# Tuning of HfTe2 (CdI2 type) toward a target mean nearest-neighbour distance by means of the pressure

The aim is to identify the pressure for which the mean nearest-neighbour distance of HfTe2 (CdI2 type) equals 2.8751 Å to within 0.0008 Å. This is addressed by calculations with the unnamed code at the r2SCAN+D3(BJ) level. Runs can be carried out at 0, 0.5, 1 and 1.5 GPa and at no other settings.

The search is started at 0 GPa, which yields 2.8812 Å. It is known that pressure usually brings the atoms closer together. With the value so far too high, 0.5 GPa was therefore calculated next, giving 2.8756 Å. The target value, 2.8751 Å, is thus reached within the tolerance, and the search was stopped.